### A search among crystals that contain titanium for a chosen electron mean free path at 300 K

We search 10 crystals that contain titanium for a crystal whose electron mean free path at 300 K is 5.00 nm to within 0.20 nm. Each candidate is calculated separately with PBEsol, using the unnamed code.

Earlier calculations provide the Fermi velocity of all candidates, listed here.

```
candidate	structure	mean Fermi velocity (×10⁵ m/s)
Ti2AlMo	P4/mmm	3.6
TiAlCuIr	F-43m	2.8
TiTaGe2	R-3m	4.1
ZrTiGe2	R-3m	4.0
TiTaC2	R3m	5.0
TiTaN2	P-6m2	3.9
TiCuAg	P3m1	3.4
Ti2Cd	I4/mmm	2.9
Ti2O	CdI2 type	3.6
Ti2AsC	R-3m	3.0
```

For crystals that contain titanium, earlier results suggest that the electron mean free path at 300 K is mostly longer where the Fermi velocity is higher. We use this as a guide.

The search begins with TiCuAg, for which the electron mean free path at 300 K is 2.87 nm. Since the result is below the target, the next candidate should have a higher Fermi velocity. We choose TiTaN2 (3.9 ×10⁵ m/s), which gives 5.89 nm. The result lies above the target, so we pick Ti2AlMo, whose Fermi velocity of 3.6 ×10⁵ m/s is lower. Its result is 5.12 nm. That is within the tolerance, so the search ends with this crystal.